## Which of the crystals that contain sodium has the wanted maximum zone-centre phonon frequency without LO shift

A maximum zone-centre phonon frequency without LO shift of 242.3 cm⁻¹, within 20.0 cm⁻¹, is wanted from one of 9 crystals that contain sodium. Calculations with PBEsol in SIESTA 5.4.2 test the candidates one after another.

We already know the volumes per atom from earlier calculations. They are:

| candidate | volume per atom (Å³) |
|---|---|
| NaBr (rock salt) | 26.19 |
| BaNa2NCl (P4/mmm) | 23.82 |
| KNaNbBiO6 (Pmmm) | 13.77 |
| Na4LiBr5 (I4/mmm) | 25.06 |
| NaO (P4_2/mmc) | 16.17 |
| Na6Se2ClO8F (Fm-3m) | 15.72 |
| Na2TaBiO6 (P4/mmm) | 13.57 |
| Na2PdF6 (Fm-3m) | 13.07 |
| NaAg3I4 (P-43m) | 36.37 |

Earlier results for crystals that contain sodium link the two properties: a larger volume per atom usually means a lower maximum zone-centre phonon frequency without LO shift. We use this to choose.

Starting with BaNa2NCl, we obtain 384.5 cm⁻¹. The result exceeds the target, so a larger volume per atom is needed. Na4LiBr5 has 25.06 Å³ and gives 270.6 cm⁻¹. Since the value is too high, the next candidate has a larger volume per atom. That is NaBr, with 26.19 Å³. Its result is 142.3 cm⁻¹. The search ends without a match. By the results so far and the search rule, the wanted crystal should have a volume per atom between 25.06 Å³ and 26.19 Å³. No untried candidate lies in that range. The closest result was Na4LiBr5's, at 270.6 cm⁻¹.